The task: find, among 14 crystals of three elements, a crystal whose mean nearest-neighbour distance comes within 0.020 Å of 2.805 Å. UPET 0.3.1 computes one candidate after the other with PET-OMAD-S.

For each candidate, the table lists the mean atomic mass, which is known beforehand.

| candidate | mean atomic mass (u) |
|---|---|
| NbAl6W (Cmmm) | 54.8 |
| HfZnAu2 (Heusler) | 159.5 |
| In6As5P (P3m1) | 91.2 |
| NaAuCl2 (Amm2) | 72.7 |
| WSiC2 (P-4m2) | 59.0 |
| ScTiN2 (P4/mmm) | 30.2 |
| Sc3AlN4 (I4/mmm) | 27.2 |
| AlGa3Sb4 (P-43m) | 90.4 |
| CaWO3 (cubic perovskite) | 54.4 |
| Ga5Sb4N (P4/mmm) | 85.0 |
| Cd4CuPt (P4/mmm) | 118.0 |
| ZnWSe4 (Pnc2) | 94.2 |
| HfMoAs4 (Cm) | 95.7 |
| Hf3MoN4 (P-6m2) | 85.9 |

Among crystals of three elements, a higher mean atomic mass mostly goes with a larger mean nearest-neighbour distance, according to earlier results. The search uses this to pick its next candidate.

1. Sc3AlN4 goes first, with a mean nearest-neighbour distance of 2.146 Å.
2. Too low. We turn to Cd4CuPt, whose mean atomic mass is higher at 118.0 u, and obtain 2.692 Å.
3. Since the value lies below the target, we choose HfZnAu2 for its higher mean atomic mass, 159.5 u. Its result is 2.811 Å.

This crystal fits the target, and the search finishes after three runs.